We want the share of Ga replaced by In at which AlGa3O6 (Cm) has a lattice parameter b of 3.21 Å, with a tolerance of 0.02 Å. Each run is a SevenNet-0 calculation in SevenNet 0.13.0. The available settings are 0, 33.3, 66.7 and 100 %. Values between them cannot be run.

The first setting tried is 100 %, which gives 3.26 Å. The result of the first run, made at the edge of the range of settings, was above the target. This leaves settings on one side only. Of these, 33.3 % is run next, with the result 3.13 Å. A straight line through the last two runs reaches the target at about 74 %. The nearest available setting is 66.7 %, and it gives 3.14 Å. Settings 66.7 % and 100 % bracket the target of 3.21 Å, yet both results lie outside the tolerance, and no setting exists between them. The best available result is therefore 3.26 Å, obtained with 100 %. Drawing a straight line between the two results gives about 86 % as the point where the target would be reached.